**Li2AlGaO4 (Pc): the biaxial strain in the (001) plane required for a given minimum direct gap**

The biaxial strain in the (001) plane at which the minimum direct gap of Li2AlGaO4 (Pc) reaches 3.99 eV, within 0.01 eV, was determined by calculations with PBE in SIESTA 5.4.2. The calculations were done on structures that had previously been relaxed with PBEsol. Only 0, +1, +2 and +3 % are available as settings for these runs.

At 0 %, the first run gave 4.16 eV. Since the first run already used an extreme setting and its value came out too high, the search could only continue in one direction. The next run was made at +2 %, which gave 4.07 eV. A linear estimate from the last two runs puts the target at about +3.8 %, so the nearest setting available, +3 %, was used next. It gave 3.99 eV. This agrees with the target of 3.99 eV within the tolerance. In total, three runs were made.